## Finding the pressure that gives Ba2SiO4 (Pnma) a chosen band gap

This search looks for the pressure that gives Ba2SiO4 (Pnma) a band gap of 4.96 eV. The tolerance is 0.01 eV. Each run uses LDA in SIESTA. All structures had first been relaxed with PBEsol. The search is limited to 0, 2, 4 and 8 GPa. Runs cannot be made at any other setting.

The opening run uses 0 GPa. It yields 4.84 eV. The first run used the setting at one end of the range. Its value was too low. Only settings on one side remain. The next run uses 2 GPa. It gives 4.92 eV. The last step closed part of the gap. Going further, to 4 GPa, gives 4.96 eV. The target is met. The search ends here, after three runs.